Which of the crystals that contain hafnium has the band gap we want

The task is to find, among 14 crystals that contain hafnium, a crystal with a band gap of 2.8 eV, to within 0.2 eV, calculating one candidate at a time with PBE in CP2K. All crystal structures had been relaxed with PBEsol before these calculations were run.

We already know the mean atomic mass of all the candidates:

| candidate | structure | mean atomic mass (u) |
|---|---|---|
| HfSiO4 | P2_1 | 45.1 |
| HfGeO4 | P2/c | 52.5 |
| Zr5HfN6 | Pmmm | 59.9 |
| Hf2Ga6C | Fm-3m | 87.5 |
| ZrHfN2 | Fdd2 | 74.4 |
| ZrHfS4 | P2_1/m | 66.3 |
| Zr2HfSi2GeN8 | Cm | 43.0 |
| HfTiSi6O16 | C2 | 27.1 |
| Zr2Hf2CN3 | P-6m2 | 74.2 |
| HfZn2SnO6 | P2_1/c | 52.4 |
| HfTiO4 | P2/c | 48.4 |
| ZrHfO4 | R-3m | 55.6 |
| BaHfGa2O6 | I-42m | 55.1 |
| HfGe3O8 | Immm | 43.7 |

So, going by earlier results for crystals that contain hafnium, a higher mean atomic mass mostly means a smaller band gap, and that is how the candidate is chosen.

1. Beginning with ZrHfN2, we get a band gap of 0.0 eV.
2. Since that is too low, HfTiO4, with a lower mean atomic mass of 48.4 u, is next. Result: 2.9 eV.

So the search stops here, since this crystal is the one we were after, found after two runs.